This page records a search among 13 crystals of space group R-3 that contain oxygen for a formation energy of -2.7439 eV/atom (tolerance 0.0400 eV/atom). Calculations were done one by one with WC in SIESTA 5.4.2.

Earlier calculations already give the volume per atom for all candidates. Here they are:

\begin{tabular}{lr}
\hline
candidate & volume per atom (Å³) \\
\hline
ScInO3 & 12.285 \\
AlCuC2O6 & 8.984 \\
BaSnB2O6 & 13.030 \\
LiNbO3 & 11.126 \\
HfZnO3 & 11.409 \\
ZnSiO3 & 9.037 \\
ScAlO3 & 10.050 \\
AlInO3 & 10.738 \\
La2MnCoO6 & 11.377 \\
CaLa2MnO6 & 12.812 \\
TaNbH2O6 & 8.892 \\
Na2TaNbO6 & 11.925 \\
BaZrB2O6 & 13.019 \\
\hline
\end{tabular}

Among crystals of space group R-3 that contain oxygen, a larger volume per atom has mostly gone with a lower formation energy in earlier results, so I let that guide which candidate to try.

For LiNbO3, the first one I calculated, the formation energy is -2.6843 eV/atom. Too high. I moved to La2MnCoO6, whose volume per atom is larger at 11.377 Å³, and got -2.6601 eV/atom. The result for La2MnCoO6 moved away from the target, against the rule of thumb, so volume per atom is not all that counts. I continued the search. To bring the value down I chose Na2TaNbO6, with a larger volume per atom (11.925 Å³). It gives -2.7256 eV/atom. This crystal fits the target within the tolerance, and I stopped the search after three runs.